Which of 13 films that contain germanium has a work function of 4.9 eV, within 0.1 eV? We calculate the work function for one candidate at a time with PBEsol in GPAW. Earlier calculations give the mean nearest-neighbour distance for every candidate. These values are collected in the following table.

```
candidate,crystal structure,film,mean nearest-neighbour distance (Å)
Ge3C(100),P-4m2,5.4 Å,2.1576
CaZn2Ge2(100),P4/nmm,4.2 Å,2.6280
LiTlGe(10-10),P6_3mc,11.7 Å,2.7260
ZrGe(100),Pnma,7.0 Å,2.6354
TaMnGe4(100),C2/m,8.2 Å,2.5955
Ta3Si5Ge(001),C2,13.2 Å,2.5767
Ta3SiGe5(001),C2,13.4 Å,2.6153
CoGe(001),P2_13,6.9 Å,2.3348
ZrHfSiGe(100),Pmn2_1,7.6 Å,2.5761
SrPtGe3(100),I4mm,6.7 Å,2.6267
SiGeC(11-20),P3m1,4.9 Å,1.9621
AuRuGe2(100),Pmn2_1,3.7 Å,2.4861
MnFeGe2(100),P2_1,13.9 Å,2.3811
```

Earlier results for films that contain germanium suggest a rule. Those with a larger mean nearest-neighbour distance mostly show a smaller work function, and this steers the choice.

Starting with CoGe(001), we get 4.6 eV. This is too low, so the next candidate has a smaller mean nearest-neighbour distance: Ge3C(100), with 2.1576 Å. It gives 4.8 eV. This crystal is the one that was looked for, and the search ends.